Target: a transverse strain of -0.33 % ± 0.03 % for TaNbP2 (Imm2). Runs with PBEsol in GPAW vary the strain along [010] under uniaxial stress until the target is met. Runs are possible only at -1, -0.5, +0.5 and +1 %.

We start at +0.5 % and get -0.16 %. The value so far is too high. Since a crystal that is stretched in one direction usually shrinks across it, the next run uses +1 %. It gives -0.32 %. The result is close enough to the target of -0.33 %. The search stops here.